## Dependence of the lattice parameter a of Ga3InSe2S2 (P3m1) on pressure

We sought the pressure at which the lattice parameter a of Ga3InSe2S2 (P3m1) reaches 3.715 Å, within 0.006 Å, using PBE+D3(BJ) calculations in the unnamed code. The calculations are limited to 0, 1.5, 3 and 6 GPa.

The starting point was 0 GPa, which gave 3.750 Å. So far the result is too high. It is known that pressure usually shortens the lattice parameters. The search therefore moves to 3 GPa. There the value is 3.683 Å. A linear estimate from the last two runs places the target near 1.6 GPa. We used the nearest available setting, 1.5 GPa, and obtained 3.715 Å. This lies within the tolerance of the target value. No further runs are needed.